The Fermi velocity of Ti (hcp) was calculated with VASP at the LAK level for several values of the biaxial strain in the (11-20) plane, until a value of 3.270 ×10⁵ m/s was reached within 0.006 ×10⁵ m/s. The atomic positions and cell parameters had been optimized with r2SCAN before these calculations were performed. Only the settings -0.5, 0, +0.5 and +1 % could be sampled in the calculations.

The search was started at +0.5 %, where 3.234 ×10⁵ m/s was found. The first result is below the target, so a second point at +1 % was calculated to find the direction of change. A value of 3.179 ×10⁵ m/s was obtained. A straight line through the last two runs reaches the target at about +0.17 %. The nearest available setting, 0 %, gave 3.272 ×10⁵ m/s. The deviation from the target of 3.270 ×10⁵ m/s is smaller than the tolerance, and the search was stopped at this point.